Which of these 11 crystals that contain lithium has a density of 3.75 g/cm³, within 0.20 g/cm³? To find out, we calculate the density candidate by candidate, with SevenNet-l3i5 in SevenNet. The following table shows the mean atomic mass for all candidates, taken as known.

| candidate | mean atomic mass (u) |
|---|---|
| LiCoAs (P4/nmm) | 47 |
| LiPt2Ge (Heusler) | 117 |
| LiGa2Ru (Heusler) | 62 |
| LiBiO3 (R3c) | 53 |
| Li4Ti2SiSnO10 (P-4m2) | 24 |
| LiMnPO4 (I-4) | 22 |
| Li3SbTe3S (R3m) | 70 |
| LiSi (Fd-3m) | 18 |
| LiInTe2 (R-3m) | 94 |
| LiCl (CsCl type) | 21 |
| Li6BiAsO8 (P2) | 28 |

Earlier results for crystals that contain lithium show that those with a higher mean atomic mass mostly have a higher density. We use this to guide the choice of candidates.

1. For LiGa2Ru, the first crystal we calculate, the density is 7.33 g/cm³.
2. This is too high, so we turn to a crystal with a lower mean atomic mass: Li6BiAsO8, whose mean atomic mass is 28 u. It gives 4.82 g/cm³.
3. The result is above the target. We therefore choose a candidate with a lower mean atomic mass, namely LiSi at 18 u, and obtain 1.92 g/cm³.
4. From a linear estimate based on the last two runs, the target should lie at a mean atomic mass near 24 u. The closest candidate left is Li4Ti2SiSnO10, with 24 u. Its result is 3.47 g/cm³.

At this point the search has found no crystal that fits. The wanted mean atomic mass should lie between 24 u and 28 u, as the results and the guiding rule indicate, and no candidate left to try lies in that range. Across four runs, the closest value was 3.47 g/cm³, for Li4Ti2SiSnO10.